The goal is a lattice parameter a of 5.9463 Å for CdSe (zinc blende), within 0.0080 Å. We vary the pressure and calculate each setting with Stillinger-Weber in LAMMPS. Only 0, 1.5, 3 and 4.5 GPa are available as settings for the runs.

We start at 0 GPa and get 6.0499 Å. The current value is too high. Physics tells us that pressure usually shortens the lattice parameters. On that basis we pick 1.5 GPa next and get 5.9959 Å. A straight line through the last two runs reaches the target at about 2.9 GPa. The nearest available setting is 3 GPa, which gives 5.9461 Å. That is within the tolerance, so no further runs are needed.